**Search among crystals that contain fluorine for a wanted density**

We searched 12 crystals that contain fluorine for one with a density of 6.22 g/cm³, within 0.10 g/cm³, calculating the density of each candidate in turn with PBE in SIESTA 5.4.2. For all candidates, the mean atomic mass was available in advance, as listed in the following table.

```
candidate        mean atomic mass (u)
NbSbF (R3m)                     77.89
Y3Ge2F (P-4m2)                  71.83
LuScF6 (P-3m1)                  41.74
Ba2IClF2 (P4mm)                 79.17
Nb2O2F3 (C2/c)                  39.26
MgZnNF (P3m1)                   30.67
NaFeF3 (Cmcm)                   27.17
GaF3 (R-3c)                     31.68
K2AuF4 (C2/m)                   50.17
In4N3F3 (C2)                    55.83
LiScF4 (R-3m)                   21.31
YH2F (P4/mmm)                   27.48
```

For crystals that contain fluorine, earlier results had shown that the mean atomic mass and the density mostly rose together, with a higher mean atomic mass giving a higher density. We relied on this when choosing. We started with MgZnNF, which gave 3.56 g/cm³. That was too low, so a crystal with a higher mean atomic mass came next: NbSbF, whose mean atomic mass was 77.89 u. It gave 6.16 g/cm³. With this result close enough to 6.22 g/cm³, the search among the crystals was complete.